**Finding the pressure that gives PbTe (rock salt) a chosen mean nearest-neighbour distance**

We want to find the pressure at which PbTe (rock salt) has a mean nearest-neighbour distance of 3.1963 Å, give or take 0.0020 Å. To do so, we run calculations with PBEsol in GPAW 26.7.0. The calculations can only be carried out at a fixed set of settings, namely 0, 0.5, 1 and 2 GPa.

A first calculation at 0 GPa yields 3.2150 Å. It is known that pressure usually brings the atoms closer together. Because the result obtained so far is too high, the next run uses 0.5 GPa, and it yields 3.2031 Å. Drawing a straight line through the two most recent results points to about 0.79 GPa. We take the closest setting, 1 GPa, and get 3.1922 Å. Two adjacent settings, 0.5 GPa and 1 GPa, produce results on opposite sides of 3.1963 Å, but both are too far from it to count. The search therefore finds no suitable setting. The closest result belongs to 1 GPa, at 3.1922 Å, and linear interpolation between the two puts the target near 0.81 GPa.

The following table gathers the runs from the account above, from first to last.

```
pressure (GPa),mean nearest-neighbour distance (Å)
0,3.2150
0.5,3.2031
1,3.1922
```